Searching crystals that contain potassium for a chosen volume per atom

This example shows how to search 12 crystals that contain potassium for a volume per atom of 31.040 Å³, to within 0.700 Å³, by calculating the volume per atom of one candidate at a time with PBEsol in Quantum ESPRESSO. The following table gives the mean atomic mass of each candidate. These values are already known.

| candidate | structure | mean atomic mass (u) |
|---|---|---|
| KZnF3 | cubic perovskite | 32 |
| KLiBi2O6 | R3 | 56 |
| KLaSe2 | R-3m | 84 |
| K2BaGeO4 | I-4 | 44 |
| K2SnO3 | Pnma | 41 |
| KCuO | I4/mmm | 40 |
| K8TiPbO8 | P1 | 39 |
| KCuO2 | C2/m | 34 |
| K2S | P6_3/mmc | 37 |
| K3SbCl6 | Fm-3m | 45 |
| KCaF3 | cubic perovskite | 27 |
| KLaS2 | R-3m | 61 |

A helpful pattern from earlier results on crystals that contain potassium is that a higher mean atomic mass usually comes with a larger volume per atom. We follow it when choosing.

1. First, KLaS2: the calculation gives 28.105 Å³.
2. That falls short of the target, so we choose a candidate with a higher mean atomic mass, namely KLaSe2 at 84 u. The calculation gives 31.255 Å³.

That falls within the tolerance, so the search among the crystals is complete.